## Which of the crystals of three elements reaches a target maximum zone-centre phonon frequency without LO shift

The question is which of 11 crystals of three elements has a maximum zone-centre phonon frequency without LO shift of 134.56 cm⁻¹, within 30.00 cm⁻¹. To answer it, the maximum zone-centre phonon frequency without LO shift is calculated with SevenNet-l3i5 in SevenNet, one candidate after the other.

The table lists the mean nearest-neighbour distance of each candidate, taken from earlier calculations.

| candidate | structure | mean nearest-neighbour distance (Å) |
|---|---|---|
| YGaN2 | P-4m2 | 2.093 |
| Cu5AgSn2 | Amm2 | 2.667 |
| MgZnTe2 | R3m | 2.720 |
| Mg2SO4 | P2/c | 1.651 |
| Cd2SnO4 | Pbam | 2.164 |
| MgZn2O3 | I-4m2 | 1.996 |
| ZrPb2O4 | I4/mmm | 2.187 |
| Zn2Ge2C3 | R3m | 1.994 |
| AlGaS3 | R-3 | 2.396 |
| AlAsO4 | P3_221 | 1.715 |
| Hg4TeSe3 | Cmmm | 2.920 |

For crystals of three elements, earlier results suggest that the mean nearest-neighbour distance and the maximum zone-centre phonon frequency without LO shift tend to move in opposite directions. Candidates with a larger mean nearest-neighbour distance are therefore expected to have a lower maximum zone-centre phonon frequency without LO shift.

Calculating Cu5AgSn2 first gives a maximum zone-centre phonon frequency without LO shift of 196.92 cm⁻¹.

Too high. A larger mean nearest-neighbour distance should help, so MgZnTe2 (2.720 Å) comes next and yields 242.22 cm⁻¹.

The result for MgZnTe2 moved away from the target, against the rule of thumb, so the mean nearest-neighbour distance does not account for everything. The search goes on. Since the value is too high, we turn to Hg4TeSe3, with a larger mean nearest-neighbour distance of 2.920 Å. The result is 137.94 cm⁻¹.

The result is close enough to 134.56 cm⁻¹, so this crystal is the one the search was looking for.